Goal: a volume per atom of 14.52 Å³ ± 0.20 Å³ among 9 crystals of four elements. Candidates are calculated one by one (PBE+U, VASP). Each candidate's mean atomic mass is known beforehand and given below.

```
candidate    structure  mean atomic mass (u)
BaVP2O8           C2/c                    32
TaCr3Ag2O8      P6_3mc                    49
Li3Co4SnO8        C2/m                    31
NaMnPbO4          Cmcm                    50
EuRe2SiC          Cmcm                   113
VCoCu2F7          Imma                    34
Rb4Cr2NiO6        C2/m                    46
CaNi3Sn4O12       Im-3                    44
Sr3CrPtO6         C2/c                    55
```

The choice is guided by earlier results for crystals of four elements: a higher mean atomic mass mostly means a larger volume per atom. For Li3Co4SnO8, tried first, the volume per atom comes out at 9.75 Å³. Too low, hence Sr3CrPtO6, with mean atomic mass 55 u, which is higher. It gives 14.41 Å³. So this crystal is the one sought.